One at a time, 13 films with (010) faces are calculated with r2SCAN in VASP until one has an electron affinity of 1.36 eV, within 0.10 eV.

Each candidate has a known band gap from earlier calculations. They are as follows.

| candidate | crystal structure | film | band gap (eV) |
|---|---|---|---|
| TiGeO4(010) | Cmmm | 9.6 Å | 1.2 |
| AlBN2(010) | Pmc2_1 | 10.1 Å | 2.5 |
| BaCSNCl(010) | P2_1/m | 9.3 Å | 4.5 |
| PbSnS2(010) | Amm2 | 4.1 Å | 1.7 |
| AlIn2Sb2As(010) | Imm2 | 13.2 Å | 0.8 |
| Ag2SO4(010) | Fddd | 8.5 Å | 1.7 |
| Ga2InAs3(010) | Cmc2_1 | 3.5 Å | 2.0 |
| GaIn3P4(010) | Cm | 8.2 Å | 1.6 |
| BaSnS2(010) | P2_1/c | 18.7 Å | 2.2 |
| AlGa3As2P2(010) | Cm | 5.9 Å | 0.6 |
| ZnCdSeS(010) | Pmc2_1 | 21.1 Å | 1.7 |
| Al2Ga2AsP3(010) | Cm | 5.9 Å | 0.7 |
| Sc3AlInN5(010) | Imm2 | 6.7 Å | 1.3 |

For films with (010) faces, earlier results link a larger band gap with a smaller electron affinity in most cases. That trend steers the choice of candidate. For PbSnS2(010), the first candidate, the electron affinity is 3.56 eV. Above the target, so the search moves to a larger band gap. AlBN2(010), with 2.5 eV, gives 2.87 eV. A straight line through the two latest results meets the target at a band gap of about 4.3 eV. BaCSNCl(010) (4.5 eV) is the nearest still untried, and it gives 1.42 eV. Having found the crystal that meets the target, the search stops after three runs.